A screen of crystals that contain indium for a chosen minimum direct gap

This search covered 8 crystals that contain indium and sought a minimum direct gap of 0.578 eV, within 0.100 eV. Each candidate was calculated individually with HSE03 using VASP 6.6.1. The geometries were taken from an earlier relaxation with PBE. The previously known mean atomic mass of the candidates is tabulated below.

| candidate | structure | mean atomic mass (u) |
|---|---|---|
| Na2LiInP2 | P-4m2 | 38.28 |
| Ga5InAs6 | Cm | 76.08 |
| ScInO3 | R3c | 41.55 |
| ScInO3 | R-3c | 41.55 |
| AlIn3As4 | P3m1 | 83.89 |
| LuGa2InO6 | R3 | 52.52 |
| InPS4 | I-4 | 45.67 |
| In2CuAgS4 | I-4 | 66.16 |

Candidates were chosen according to earlier findings for crystals that contain indium, in which a higher mean atomic mass mostly accompanied a smaller minimum direct gap.

First, 3.971 eV was obtained for ScInO3 (R3c).

As the result was too high, AlIn3As4 followed, with a higher mean atomic mass of 83.89 u. It gave 0.457 eV.

As the result was too low, Ga5InAs6 followed, with a lower mean atomic mass of 76.08 u. It gave 0.557 eV.

This crystal was accordingly the one sought, and no further candidates were examined after three runs.